Using SIESTA 5.4.2 with LDA, a series of runs is made to locate the share of V replaced by Nb at which the density of TaVN2 (P-6) matches 10.95 g/cm³ to within 0.03 g/cm³. The available runs are restricted to 0, 33.3, 66.7 and 100 %.

At 100 %, the starting point, the result is 11.34 g/cm³. The first run was made at one end of the range of settings, and its value came out too high. Only settings on one side of it therefore remain, so 33.3 % was run next, giving 10.94 g/cm³. That lies within tolerance of the target of 10.95 g/cm³, and the search stops after two runs.